I want to find, among 10 crystals of space group Pm, one with a density of 4.6 g/cm³, within 0.1 g/cm³. I compute the candidates one after another with PET-OMat-S+D3(BJ) in UPET.

For every candidate I already have the mean atomic mass:

\begin{tabular}{lr}
\hline
candidate & mean atomic mass (u) \\
\hline
Sc6AlInN8 & 32.72 \\
TaInSe2S2 & 86.31 \\
Si3Ge2SnN8 & 32.88 \\
ZnCd3Se3S & 83.95 \\
W3MoTe4Se4 & 122.81 \\
Zn4TeSe2S & 72.39 \\
Zr2I3Br3 & 100.36 \\
ZrSn3Se5S3 & 78.20 \\
TiSn3Se5S3 & 74.59 \\
HfSn3Se5S3 & 85.47 \\
\hline
\end{tabular}

Among crystals of space group Pm, a higher mean atomic mass has mostly gone with a higher density in earlier results. I let this guide my choice. I begin with HfSn3Se5S3 and obtain a density of 5.8 g/cm³. With the result above the target, I go to a lower mean atomic mass and calculate TiSn3Se5S3 (74.59 u). It gives 5.3 g/cm³. The value is above the target. I move to Zn4TeSe2S, whose mean atomic mass is lower (72.39 u), and obtain 5.2 g/cm³. Too high. The next candidate has a lower mean atomic mass: Si3Ge2SnN8 (32.88 u). The result is 4.6 g/cm³. This is the crystal sought. The search is complete.